The task is to find which of 15 crystals that contain carbon has a mean nearest-neighbour distance of 2.114 Å, within 0.020 Å. The mean nearest-neighbour distance is calculated for one candidate at a time, with PET-OMat-S in UPET.

Each candidate's mean atomic mass is given in the following table.

| candidate | structure | mean atomic mass (u) |
|---|---|---|
| Ta3Nb5C8 | P3m1 | 69 |
| TiMoSiC | R3m | 46 |
| HfC5N8 | I-4 | 25 |
| Ta2Nb4C3 | P-3m1 | 86 |
| Zr4C3N | R-3m | 52 |
| TaC | R3m | 96 |
| HfTi2CN2 | I4mm | 52 |
| Si6SnC | R3m | 37 |
| TaC | WC type | 96 |
| TiTa3C4 | C2/m | 80 |
| Nb4GeC3 | P6_3/mmc | 60 |
| NbV4MoC6 | P-6m2 | 39 |
| GaSiCN | P3m1 | 31 |
| GePb2C | P6_3mc | 125 |
| Si3Ge3SnC | Amm2 | 54 |

The candidates are crystals that contain carbon. For such crystals that contain carbon, earlier results link a higher mean atomic mass with a larger mean nearest-neighbour distance in most cases. The choice relies on this link.

The opening candidate is Si3Ge3SnC, with a result of 2.243 Å.

The result is above the target. So a crystal with a lower mean atomic mass comes next: NbV4MoC6, at 39 u. It yields 2.131 Å.

This crystal is the one sought. The search ends.